Selecting among crystals of two elements by density

The runs below search 12 crystals of two elements for one with a density of 5.303 g/cm³, within 0.200 g/cm³. Candidates are taken in turn, and each is calculated with r2SCAN in VASP 6.6.1. Before any calculation of the target property, the mean atomic mass of every candidate was already available, as listed below.

```
candidate             mean atomic mass (u)
Ti3Rh5 (Pbam)                         82.3
NiIr (P4/mmm)                        125.5
TiSe2 (P2_1/c)                        68.6
Zr5Sb4 (P6_3/mcm)                    104.8
Zr3Sn (Pm-3n)                         98.1
ZrP2 (P6/mmm)                         51.1
CuSn (NiAs type)                      91.1
Cd7Ge (P4/mmm)                       107.4
NiCu4 (R-3m)                          62.6
K2S3 (Cmc2_1)                         34.9
CaPb3 (Cu3Au type)                   165.4
Ga2Pt (antifluorite)                 111.5
```

In earlier results for crystals of two elements, a higher density mostly appears together with a higher mean atomic mass, and the search used this relation to decide which candidates to calculate.

The search begins with NiCu4, and the calculation gives 9.261 g/cm³. The result is too high. A crystal with a lower mean atomic mass is chosen next, namely K2S3, with 34.9 u, and the calculation gives 2.125 g/cm³. A straight line through the last two results puts the target at a mean atomic mass of about 47.2 u. Of the candidates left, ZrP2 comes closest, with 51.1 u, and gives 5.181 g/cm³. This crystal is therefore the one the search was looking for, found after three runs.